This search seeks the biaxial strain in the (001) plane for which the volume per atom of Fe2OF3 (Cmcm) equals 12.26 Å³ within 0.01 Å³. All runs are PET-OMat-S calculations in UPET. Only the settings -1, -0.5, 0, +0.5 and +1 % are available for calculation.

The first run, at 0 %, gives 12.11 Å³. The last result was too low. The relevant physical fact is that stretching a crystal usually gives it more volume. Accordingly, +1 % was chosen next. This run gave 12.25 Å³. The deviation from 12.26 Å³ is within the tolerance. In total, the search took two runs.